## Identifying a crystal with a prescribed minimum direct gap among crystals of space group Pmm2

The question considered here is which of 12 crystals of space group Pmm2 reaches a minimum direct gap of 0.883 eV to within 0.100 eV. Calculations in VASP with LAK address it, candidate by candidate. Prior to these calculations, the crystal structures were relaxed with r2SCAN. Each candidate is listed below together with its mean atomic mass, which is already known.

| candidate | mean atomic mass (u) |
|---|---|
| Cd8Te7Se | 116.97 |
| Rb2TaNbO6 | 54.08 |
| Zn8Te7Se | 93.45 |
| Sr2ZrHfO6 | 54.09 |
| AlIn5As4P2 | 80.23 |
| Ga2SbAs | 84.03 |
| K2TaNbO6 | 44.80 |
| Na2TaNbO6 | 41.58 |
| Ba2ZrTiO6 | 50.97 |
| Si3Ge5 | 55.93 |
| Li2TaNbO6 | 38.37 |
| Ba3HfTi2O9 | 55.35 |

For crystals of space group Pmm2, previous results suggest that the mean atomic mass and the minimum direct gap tend to move in opposite directions: those with a higher mean atomic mass mostly have a smaller minimum direct gap. This serves as a guide in the present search.

1. The search begins with Si3Ge5, for which the calculation gives 1.183 eV.
2. This value is too high, so a crystal with a higher mean atomic mass is considered next: AlIn5As4P2, whose mean atomic mass is 80.23 u. It gives 1.141 eV.
3. Since the result exceeds the target, the next candidate is chosen with a higher mean atomic mass. This is Ga2SbAs, with a mean atomic mass of 84.03 u, and its calculation yields 0.652 eV.

After three runs, the search ends without a match. The results so far, read together with the rule that guided the search, place the wanted crystal at a mean atomic mass between 80.23 u and 84.03 u. However, none of the remaining candidates falls within this interval. The closest result was that of Ga2SbAs, at 0.652 eV, against a target of 0.883 eV.